Target: a band gap of 1.37 eV for HfS2 (single layer), within 0.01 eV. Setting varied: biaxial strain in its plane. Method: PBEsol in GPAW 26.7.0. Keep in mind that the calculations are available at 0, +0.75, +1.5 and +2.25 % and at no other settings.

Run 1 is at 0 % and yields 1.10 eV. We began at the edge of the range of settings, and the value fell short. The search can only continue on the remaining side, and the next candidate is +1.5 %, giving 1.28 eV. A straight line through the last two runs reaches the target at about +2.25 %. The nearest available setting is +2.25 %, which gives 1.37 eV. That meets the target within the tolerance, which ends the search after three runs.